**Finding the share of P replaced by As that sets the density of GaIn3P4 (Amm2)**

Which share of P replaced by As brings the density of GaIn3P4 (Amm2) to 5.0 g/cm³? We accept results within 0.1 g/cm³. Each run is done with MACE 0.3.16 at the MACE-MPA-0+D3(BJ) level. Runs can be done at 0, 25, 50, 75 and 100 % and nowhere else. Any answer has to come from one of these settings.

Starting point: 0 %. This gives 4.6 g/cm³.

The opening run used one end of the settings. Its value is below what we want. Only the settings on one side can help now. With 50 %, the result is 5.0 g/cm³.

That is within the tolerance of the target. The search ends here.